# Screening films that contain silver for a given ionisation energy

Search over 11 films that contain silver for an ionisation energy of 6.619 eV, within 0.100 eV. Method: HSE06@PBE. Program: GPAW 26.7.0. One candidate per run. Relaxation of the structures was done earlier, with PBEsol. Earlier calculations give the band gap of each candidate:

| candidate | crystal structure | film | band gap (eV) |
|---|---|---|---|
| LiAgTe(110) | half-Heusler | 6.9 Å | 1.399 |
| GaAgSeS(010) | Cc | 12.3 Å | 2.335 |
| LiAgF4(001) | P2_1/c | 4.0 Å | 3.752 |
| TaAgS3(001) | Pnma | 18.4 Å | 1.421 |
| AgHF2(11-20) | R-3m | 3.7 Å | 4.506 |
| InAgS2(110) | I-42d | 6.2 Å | 2.517 |
| LaAgO2(11-20) | R-3m | 5.7 Å | 3.467 |
| KAgO2(010) | P2_1/c | 3.7 Å | 2.956 |
| AgCl(110) | rock salt | 15.4 Å | 2.412 |
| AlGaAg2As2I2(100) | C2 | 9.2 Å | 1.165 |
| AgGaS2(110) | I-42d | 12.0 Å | 2.747 |

In earlier data on films that contain silver, candidates whose band gap is larger mostly also have an ionisation energy that is higher. The next pick relies on this.

Run 1 is LiAgF4(001). Its ionisation energy comes out as 9.961 eV. That is too high. So the next candidate has a smaller band gap: LiAgTe(110), with 1.399 eV. It gives 4.827 eV. The last two results, joined by a straight line, point to a band gap of about 2.220 eV. GaAgSeS(010), at 2.335 eV, is the closest left. It gives 6.479 eV. A linear estimate from the last two results gives a band gap of about 2.414 eV. The nearest candidate left is AgCl(110) (2.412 eV). Result: 6.644 eV. This is the crystal searched for. The search ends.